Candidates: 11 crystals of four elements. Target: a minimum direct gap of 0.68 eV, within 0.09 eV. Method PBE, code unnamed, one candidate per run. The formation energy of each candidate is known from previous calculations:

| candidate | formation energy (eV/atom) |
|---|---|
| MgPb4Te2Se3 (R3m) | −0.5902 |
| KBa4P3O (I4/mcm) | −1.3143 |
| SrLi2Ta2O7 (I4/mmm) | −2.8014 |
| ZrHf2SnO8 (R3m) | −2.8582 |
| Mg2ZrHfO6 (P4/mmm) | −2.5153 |
| Ca2ScTaO6 (I4/m) | −3.1586 |
| ZrHf2GeO8 (R3m) | −2.7327 |
| ZrHf2SiO8 (R3m) | −2.8729 |
| Al2Ga3SbAs4 (Imm2) | −0.3338 |
| Cd4SiGeO8 (I-4) | −1.5696 |
| Sr2TaSbO6 (I4/m) | −2.4885 |

Earlier results for crystals of four elements show that those with a higher formation energy mostly have a smaller minimum direct gap. This guides the choice.

For Mg2ZrHfO6, the first candidate, the minimum direct gap comes out as 1.05 eV.

The result exceeds the target. Next is a crystal with a higher formation energy, Sr2TaSbO6 (−2.4885 eV/atom), which gives 1.89 eV.

The result for Sr2TaSbO6 lies further from the target, although the formation energy suggested otherwise. The search continues with this in mind. To bring the value down, KBa4P3O is taken next, with a higher formation energy of −1.3143 eV/atom. It gives 1.35 eV.

The value is above the target, so MgPb4Te2Se3 comes next. Its formation energy, −0.5902 eV/atom, is higher, and its result is 0.66 eV.

The target of 0.68 eV is met by MgPb4Te2Se3, at 0.66 eV, after four runs.